## Locating a given effective hole mass among crystals that contain selenium

Calculations with r2SCAN in VASP are used to find, among 11 crystals that contain selenium, one whose effective hole mass equals 0.30 mₑ within 0.02 mₑ. One candidate is calculated at a time. For reference, the minimum direct gaps of the candidates, taken from earlier calculations, are as follows.

| candidate | minimum direct gap (eV) |
|---|---|
| Cd5Se2S3 (Cm) | 1.3 |
| Cd6TeSeS4 (P3m1) | 0.3 |
| ZnCd3Te2Se2 (Amm2) | 0.9 |
| Mg4Te2SeS (C2/m) | 1.0 |
| SiSe2 (P6_222) | 1.3 |
| Ge3TeSeS (P3m1) | 0.8 |
| MgZnPbSe3 (P3m1) | 1.7 |
| Hf2Pt2SeS7 (Cm) | 1.1 |
| HfSiSe4 (I4_1/amd) | 1.3 |
| RbAuSe (Cmcm) | 2.4 |
| ZnCdPbSe3 (P3m1) | 1.7 |

Earlier results for crystals that contain selenium show that those with a larger minimum direct gap mostly have a larger effective hole mass. This guides the choice of the next candidate. Calculated first, SiSe2 has an effective hole mass of 0.86 mₑ. The value is above the target. Next comes a crystal with a smaller minimum direct gap: Cd6TeSeS4, at 0.3 eV. Its result is 0.31 mₑ. With this result the target of 0.30 mₑ is met within the tolerance, and this crystal is therefore the answer.